Searching crystals that contain scandium for a given effective electron mass

Here the search is over 13 crystals that contain scandium for an effective electron mass of 3.1 mₑ, allowing 0.1 mₑ. The calculations are done one at a time with rSCAN in VASP. The table below lists the minimum direct gap of each candidate, as known from earlier calculations.

```
candidate  structure  minimum direct gap (eV)
ScIn2N3         P3m1                     1.03
Sc2SeO2       I4/mmm                     2.45
LaScTa2O8         P2                     4.57
ScInN2         P-4m2                     2.30
Sc2Si2O7       Fd-3m                     4.37
YSc2N3         P-3m1                     1.11
YSc2InN4        Pmm2                     1.15
Sc3Al2BN6       P3m1                     3.04
BaSc2ZrO6     P4/mmm                     1.66
ScTa2AlO8         P2                     4.30
LaScO3          P3m1                     4.16
ScAlN2          R-3m                     3.00
Sc2SO2        I4/mmm                     2.76
```

Earlier results for crystals that contain scandium suggest that a larger minimum direct gap usually goes with a larger effective electron mass, and we use that to guide the choice.

1. Starting with Sc2SO2, the calculated effective electron mass is 5.1 mₑ.
2. This is too high. Going to a smaller minimum direct gap leads to ScIn2N3, at 1.03 eV, which gives 0.2 mₑ.
3. Drawing a straight line through the last two points, the target corresponds to a minimum direct gap near 2.05 eV. The nearest remaining crystal is ScInN2 (2.30 eV), which gives 0.3 mₑ.
4. That is too low, so the next candidate should have a larger minimum direct gap: Sc2SeO2, with 2.45 eV. It gives 3.1 mₑ.

With this result the crystal counts as a match for 3.1 mₑ, and no further candidates need to be checked.